This section searches 12 films that contain indium for one whose surface energy equals 0.125 J/m², allowing a deviation of 0.030 J/m². Each candidate is calculated separately in SevenNet 0.13.0 with SevenNet-l3i5.

Earlier calculations provide the mean nearest-neighbour distance for every candidate. These values are collected below.

| candidate | crystal structure | film | mean nearest-neighbour distance (Å) |
|---|---|---|---|
| ScGa2InO6(10-10) | P-3m1 | 8.6 Å | 1.9717 |
| Al3In2As5(100) | I-4m2 | 4.1 Å | 2.4928 |
| GaInO3(0001) | R-3 | 14.1 Å | 2.0092 |
| Al2In3As3P2(010) | Cm | 8.3 Å | 2.4643 |
| ScAl2InO6(10-10) | P-3m1 | 8.4 Å | 1.9097 |
| Hf2In2O7(010) | C2/m | 13.5 Å | 2.0013 |
| Ga4InSb5(11-20) | R3m | 6.7 Å | 2.6661 |
| InP(110) | zinc blende | 16.8 Å | 2.5644 |
| Ga2In3As5(100) | Imm2 | 4.2 Å | 2.5244 |
| AlGaIn2P4(010) | Cm | 4.0 Å | 2.3782 |
| GaInBi2(001) | P4_2/nmc | 14.8 Å | 3.0010 |
| In2SbP(11-20) | R-3m | 6.0 Å | 2.7333 |

Earlier results for films that contain indium show that those with a larger mean nearest-neighbour distance mostly have a lower surface energy. This tendency guides the choice of candidates here.

The search begins with InP(110), for which the calculation gives 0.568 J/m².

Since the result exceeds the target, the next candidate is chosen with a larger mean nearest-neighbour distance. This is GaInBi2(001), with a mean nearest-neighbour distance of 3.0010 Å, and its calculation yields 0.119 J/m².

With this result, the crystal sought has been found, the target of 0.125 J/m² having been met after two runs.